## Which biaxial strain in the (0001) plane gives CeB3C3 (R3m) the volume per atom I wanted

At what biaxial strain in the (0001) plane does CeB3C3 (R3m) reach a volume per atom of 9.68 Å³, within 0.03 Å³? I worked it out with PBEsol calculations in the unnamed plane-wave code. The only settings I can do runs at are -3, -1.5, 0, +1.5 and +3 %.

I started at 0 % and got 9.41 Å³. The result so far is too low, and stretching a crystal usually gives it more volume. That points to +3 %, and the run there gave 9.66 Å³. That falls inside the tolerance, and the search took two runs in total.